**Matching a chosen mean nearest-neighbour distance within crystals of space group I4/mmm that contain sulfur**

The question is which of 9 crystals of space group I4/mmm that contain sulfur has a mean nearest-neighbour distance of 3.1286 Å, to within 0.0200 Å. The mean nearest-neighbour distance is calculated for one candidate at a time with PET-MAD-S 1.6 in UPET 0.3.1.

Each candidate's mean atomic mass is already on hand and is given in the table below.

```
candidate,mean atomic mass (u)
Pb5Te4S,157.8
Ta2S5,74.6
In5Te3S2,102.1
Ge3SeS2,60.2
BaCu2S2,65.7
Ge5Te4S,90.6
Sn5Te4S,113.6
Ba3Sc2S6,63.1
Zn2SnS3,57.6
```

For crystals of space group I4/mmm that contain sulfur, earlier data show a larger mean nearest-neighbour distance mostly accompanying a higher mean atomic mass. That trend informs which candidate comes next. The calculation for BaCu2S2, the first candidate, gives 2.5638 Å. That is too low, so a crystal with a higher mean atomic mass is next: Pb5Te4S, whose mean atomic mass is 157.8 u. It gives 3.1409 Å. This crystal is the one sought, and the search ends.